## Search among crystals of two elements for a wanted band gap

The task was to find which of 8 crystals of two elements had a band gap of 1.0 eV, within 0.1 eV. The band gap was calculated with PBEsol in PySCF for one candidate at a time. The geometries came from an earlier relaxation with rev-vdW-DF2.

For all candidates, the mean atomic mass was available in advance, as listed in the following table.

| candidate | structure | mean atomic mass (u) |
|---|---|---|
| PbSe | zinc blende | 143.1 |
| BN | P6_3/mmc | 12.4 |
| WS2 | R3m | 82.7 |
| PbSe | CsCl type | 143.1 |
| PbSe | Cmcm | 143.1 |
| WSe2 | P6_3/mmc | 113.9 |
| BN | R3m | 12.4 |
| PbSe | rock salt | 143.1 |

The choice of the next candidate followed earlier results for crystals of two elements, in which a higher mean atomic mass was mostly accompanied by a smaller band gap. The first candidate was BN (R3m), whose band gap came out at 4.0 eV. With the result too high, we chose WSe2, whose mean atomic mass of 113.9 u was higher. Its calculation gave 0.9 eV. With this result close enough to 1.0 eV, the search among the crystals was complete.